Finding the thickness of a film with (11-20) faces at which LiCuS (P6_3/mmc) has the required ionisation energy

At which thickness of a film with (11-20) faces does the ionisation energy of LiCuS (P6_3/mmc) reach 5.390 eV, within 0.070 eV? This is answered with r2SCAN+D3(BJ) calculations in the unnamed code. Calculations can be carried out only at the following settings: 3.9, 5.8, 7.8 and 9.7 Å.

The search starts at 3.9 Å, which gives 4.195 eV. With the first run at the end of the available range and its result too low, all remaining candidates lie on one side. 7.8 Å is tried next and gives 5.613 eV. Since the results at 3.9 Å and 7.8 Å bracket the target, 5.8 Å is tried next and gives 5.371 eV. This is within the tolerance of the target, and the search ends.